This search looked for a crystal among 8 crystals that contain indium whose band gap was 2.8 eV to within 0.1 eV. Each candidate was calculated separately with PBEsol+D3(BJ) in SIESTA 5.4.2. The geometries had been relaxed with a different method, PBE, prior to these calculations.

Values of mean atomic mass, available in advance for all candidates, are listed here.

```
candidate,mean atomic mass (u)
In2BSb2As (Pm),93.1
In2SeS2 (C2),74.5
GaInO3 (C2/m),46.5
GaInAsP (Pmn2_1),72.6
AlIn2Sb2As (Pm),95.8
Al2GaInO6 (R3),33.5
Al3GaIn2N6 (P3m1),38.7
GaInSbAs (P3m1),95.3
```

Candidates were picked using a trend seen in earlier results for crystals that contain indium, where those with a higher mean atomic mass mostly showed a smaller band gap.

Starting with GaInAsP, the result was 0.3 eV.

Since the last result fell short of the target, Al2GaInO6 was tried next, as its mean atomic mass of 33.5 u was lower. It gave 2.9 eV.

With a result within the tolerance around the target of 2.8 eV, this crystal was taken as the match after two runs.